### Finding the pressure at which NiPt3Si3Ge (Pm) reaches a target change in volume per atom

The task is to tune the pressure for NiPt3Si3Ge (Pm) until its change in volume per atom is -5.0 %, give or take 0.4 %. Each run is a PBE calculation in VASP 6.6.1. Runs are possible only at 4, 8, 12 and 16 GPa.

Starting at 8 GPa gives -4.3 %. The value is too high. We do not yet know the direction, so we try 16 GPa. This gives -7.7 %. The results at 8 GPa and 16 GPa bracket the target. We try 12 GPa, which lies between them. The value is -6.1 %. Result: no setting works. 8 GPa and 12 GPa sit next to each other and bracket -5.0 %. Neither is close enough. The nearest is 8 GPa at -4.3 %. Interpolating linearly between them gives about 9.6 GPa.